## Screening crystals that contain antimony for a given effective electron mass

The aim is to find, among 8 crystals that contain antimony, one with an effective electron mass of 1.113 mₑ (tolerance 0.040 mₑ). Each candidate is calculated in turn with PBEsol in VASP. From earlier calculations, the candidates have the following band gaps:

```
candidate           band gap (eV)
Al5SbAs4 (I-4m2)            1.038
NaLi2Sb (P6_3mc)            0.782
Al5GaSb4P2 (Cm)             0.431
Al5InSbAs3P2 (Cm)           0.738
Al2GaSbAs2 (Imm2)           0.978
Al8Ga2Sb5AsP4 (C2)          0.670
Al3InSb2P2 (Fmm2)           0.425
La2TaSbO8 (Cm)              3.115
```

For crystals that contain antimony, earlier results mostly pair a larger band gap with a larger effective electron mass, and this guides the search.

We start with Al8Ga2Sb5AsP4, which gives 0.173 mₑ.

Since the value is too low, we pick La2TaSbO8 with its larger band gap (3.115 eV) and obtain 1.451 mₑ.

Since the value is too high, we pick Al5SbAs4 with its smaller band gap (1.038 eV) and obtain 0.349 mₑ.

After three runs, the search stops without a find. Going by the results and the search rule, the band gap should be between 1.038 eV and 3.115 eV, and none of the remaining candidates has a value in that range. The closest was La2TaSbO8, with 1.451 mₑ.